Among 15 films with (001) faces that contain selenium, we seek one with a work function of 4.53 eV ± 0.04 eV, computing candidates in turn with PBEsol using VASP.

From earlier calculations, the candidates have the following mean nearest-neighbour distances:

```
candidate,crystal structure,film,mean nearest-neighbour distance (Å)
TaSeN(001),P2_1/c,8.4 Å,2.1430
ScPb2Se3(001),–,"8 Å, Pb at the surface",2.7833
Ta4GaSe8(001),F-43m,5.2 Å,2.5167
Co3Se4(001),C2/m,15.8 Å,2.2994
Pb3SeS2(001),Immm,19.0 Å,2.8610
PdSbSe(001),P2_13,9.5 Å,2.5613
Pb3TeSe2(001),Immm,6.6 Å,3.0543
MnSe(001),–,"8 Å, Mn at the surface",2.5998
MnZn2Se3(001),–,"8 Å, Zn at the surface",2.5940
TiSe(001),Pnma,12.3 Å,2.5024
TeSe(001),P4/mmm,9.4 Å,2.7934
Zr4SeN4O(001),–,"8 Å, Se at the surface",2.1287
Ta4InTe4Se4(001),F-43m,5.5 Å,2.6098
NaNiSe2(001),C2/c,4.9 Å,2.3884
Re2Te3Se(001),–,"13 Å, Se at the surface",2.5644
```

For films with (001) faces that contain selenium, earlier results link a larger mean nearest-neighbour distance mostly to a smaller work function. This guides the selection. The calculation begins with Zr4SeN4O(001) and yields 4.62 eV. To lower the result, the next candidate has a larger mean nearest-neighbour distance: TaSeN(001) at 2.1430 Å, yielding 5.63 eV. The step to TaSeN(001) went the wrong way, showing that the mean nearest-neighbour distance is not all that counts. We continue. Since the value lies above the target, we turn to Ta4InTe4Se4(001), whose mean nearest-neighbour distance is larger at 2.6098 Å. It gives 4.51 eV. The search ends with Ta4InTe4Se4(001), whose value of 4.51 eV meets the target.